### Finding the pressure that gives BaSrZr2O6 (R3m) the wanted lattice parameter a

For BaSrZr2O6 (R3m), the lattice parameter a is to be brought to 5.860 Å, within 0.010 Å, by varying the pressure. Calculations with MACE-MPA-0 in MACE supply the values. Calculations are available only at 0, 5, 10, 15 and 20 GPa.

The first run, at 0 GPa, gives 5.974 Å. It is established that pressure usually shortens the lattice parameters. With the value so far too high, the search continues at 5 GPa. The result is 5.915 Å.

By a linear estimate from the two most recent runs, the target lies at about 9.7 GPa. At 10 GPa, the nearest available setting, the result is 5.864 Å. This meets the tolerance. The search is complete.

Below, the same runs appear in tabular form, earliest first.

| pressure (GPa) | a (Å) |
|---|---|
| 0 | 5.974 |
| 5 | 5.915 |
| 10 | 5.864 |